Searching crystals that contain nickel for a target density

The search asks which of 12 crystals that contain nickel has a density of 3.1 g/cm³, within 0.2 g/cm³. The density is calculated with PBE in VASP 6.6.1, one candidate at a time.

Before any calculation of the target property, the mean atomic mass of every candidate was already available, as listed below.

```
candidate           mean atomic mass (u)
TiAl6Ni5 (P4/mmm)                  41.94
Al5Ni3Pt2 (P4/mmm)                 70.11
Al4Ni (P6/mmm)                     33.32
NiGe3 (P2_1)                       69.15
Ni2Cu (P6_3/mmc)                   60.31
Ti3NiSi4 (R3)                      39.33
AlNi (R-3m)                        42.84
Ni3Cu (P-6m2)                      59.91
NiSi (R-3m)                        43.39
NiSi2 (P4/mmm)                     38.29
NiH2Cl (Amm2)                      24.04
Mg5NiS6 (C2)                       31.05
```

Earlier results for crystals that contain nickel show that those with a higher mean atomic mass mostly have a higher density, and this guided the choice of candidates.

A first calculation, for Ni3Cu, returns 8.9 g/cm³. The result is too high. A crystal with a lower mean atomic mass is chosen next, namely Mg5NiS6, with 31.05 u, and the calculation gives 3.0 g/cm³. With this the search ended, since this crystal meets the target of 3.1 g/cm³, after two runs in total.